### Search among crystals that contain selenium for a given transverse speed of sound

Which of 14 crystals that contain selenium has a transverse speed of sound of 1.2 km/s, within 0.1 km/s? The transverse speed of sound is calculated with PBE+D3(BJ) in the unnamed plane-wave code, one candidate at a time.

The table lists the mean nearest-neighbour distance of every candidate, taken from earlier calculations.

| candidate | mean nearest-neighbour distance (Å) |
|---|---|
| FeSe2 (Pa-3) | 2.3682 |
| CdSe (NiAs type) | 2.8402 |
| CdSe (rock salt) | 2.8266 |
| PtSe2 (Pa-3) | 2.5412 |
| HgSe (zinc blende) | 2.6729 |
| FeSe2 (Pnnm) | 2.3396 |
| HgSe (wurtzite) | 2.6721 |
| TeSe3 (P3_121) | 2.5089 |
| TaSe2 (Pa-3) | 2.5961 |
| CdSe (wurtzite) | 2.6460 |
| RuSe2 (Pa-3) | 2.4691 |
| PtTeSe (P3m1) | 2.6105 |
| NaBiSe2 (R-3m) | 2.9564 |
| InSe (rock salt) | 2.9195 |

Earlier results show a pattern for crystals that contain selenium. Those with a larger mean nearest-neighbour distance mostly have a lower transverse speed of sound, which guides the next pick.

For CdSe (wurtzite), the first candidate, the result is 1.5 km/s. Too high, so next is HgSe (zinc blende), with its larger mean nearest-neighbour distance (2.6729 Å). It comes out at 1.3 km/s. This is the crystal that was sought, and the search ends.